### A step-by-step screen of crystals of two elements for a wanted density of states near the Fermi level

The task is to pick out, from 8 crystals of two elements, one that has a density of states near the Fermi level of 0.107 states/eV per atom within 0.020 states/eV per atom. We calculate the density of states near the Fermi level for a single candidate at a time with RPBE, run in ABINIT 10.8.3. The table below lists the mean nearest-neighbour distance of all candidates, taken from calculations done earlier.

```
candidate           mean nearest-neighbour distance (Å)
ZrIr3 (Cu3Au type)                               2.8239
NbB2 (P6/mmm)                                    2.0211
TiAl (WC type)                                   2.8767
ZrRu (CsCl type)                                 2.8504
HfIr3 (Cu3Au type)                               2.8160
NbN (WC type)                                    2.2457
NbN (NiAs type)                                  2.2498
RhTe2 (CdI2 type)                                2.6940
```

For crystals of two elements, earlier results suggest that a larger mean nearest-neighbour distance usually goes together with a higher density of states near the Fermi level. This gives us a useful hint about which candidate to try next.

1. A first calculation for RhTe2 gives 0.598 states/eV per atom.
2. To bring the value down toward the target, we pick a crystal with a smaller mean nearest-neighbour distance, namely NbN (WC type) with 2.2457 Å. It yields 0.108 states/eV per atom.

With this result we have found the crystal we were after, and no further calculations are needed. In total, the search for 0.107 states/eV per atom took two runs.